Search over pressure for the target density of TiV2WO8 (P2/m)

For TiV2WO8 (P2/m), the pressure is varied until the density equals 6.11 g/cm³ within 0.01 g/cm³. Each run is a PBE calculation in VASP. The accessible settings are limited to 0, 2, 4 and 8 GPa.

The search starts at 0 GPa, which gives 5.99 g/cm³. The current value is too low. Since pressure raises the density, the next run uses 4 GPa. It gives 6.11 g/cm³. The result meets the target of 6.11 g/cm³ within tolerance. The search ends after two runs.